Finding a crystal with a given effective electron mass among crystals that contain gallium

Using PBEsol in VASP 6.6.1, I calculate the effective electron mass of 10 crystals that contain gallium one at a time until one reaches 0.118 mₑ within 0.010 mₑ. For each candidate, the minimum direct gap from earlier calculations is:

```
candidate            minimum direct gap (eV)
LiGaO2 (I4_1/amd)                       3.70
Al7GaN8 (P3m1)                          3.47
Sc2GaInN4 (R-3m)                        2.20
SrLiGaP2 (I-4m2)                        0.79
YAl4Ga3N8 (Cm)                          2.64
Y2Al3GaN6 (Cm)                          2.49
Sc2Ga3InN6 (Pm)                         0.97
Ga5In3N8 (Pm)                           0.76
AlGa2SbAs2 (Cm)                         0.52
ScAlGa4In2Se12 (P1)                     0.84
```

I choose the next candidate using a trend seen earlier for crystals that contain gallium: where the minimum direct gap is larger, the effective electron mass is mostly larger as well.

1. For SrLiGaP2, the first candidate, the effective electron mass comes out as 0.317 mₑ.
2. That is too high, so I take a crystal with a smaller minimum direct gap next: AlGa2SbAs2, whose minimum direct gap is 0.52 eV. It gives 0.043 mₑ.
3. A straight line through the last two results puts the target at a minimum direct gap of about 0.59 eV. Of the candidates left, Ga5In3N8 comes nearest, with 0.76 eV, and it gives 0.095 mₑ.

No untried candidate has a minimum direct gap in the window from 0.76 eV to 0.79 eV, which is where the results and the search rule point. I therefore end the search after three runs. The nearest value came from Ga5In3N8: 0.095 mₑ.